Goal: among 13 crystals with the half-Heusler structure, find one with an elastic constant C11 of 75.0 GPa within 10.0 GPa. The elastic constant C11 is computed with MACE-MPA-0 in MACE 0.3.16 for one candidate after another.

The table below lists the mean nearest-neighbour distance of each candidate from earlier calculations.

| candidate | mean nearest-neighbour distance (Å) |
|---|---|
| CdPtPb | 2.8720 |
| PtMoSi | 2.5438 |
| RuWSi | 2.5345 |
| CoMoSi | 2.4076 |
| NaAlGe | 2.7656 |
| TiNiSi | 2.4142 |
| LuAuSn | 2.8752 |
| TaNiSi | 2.4400 |
| PdSiAs | 2.5916 |
| PdMoSi | 2.5190 |
| VRuSi | 2.4935 |
| NiPdSi | 2.4295 |
| TiVSi | 2.5715 |

Earlier results for crystals with the half-Heusler structure show that those with a larger mean nearest-neighbour distance mostly have a lower elastic constant C11. This relation guides the choice among the candidates. For TiVSi, the first candidate, I get 127.6 GPa. Above the target, so next comes PdSiAs, whose mean nearest-neighbour distance is larger at 2.5916 Å. It gives 117.7 GPa. That is too high, so the next candidate should have a larger mean nearest-neighbour distance. I chose NaAlGe, whose mean nearest-neighbour distance is 2.7656 Å. It gives 80.4 GPa. This crystal meets the criterion, so I stopped after three runs.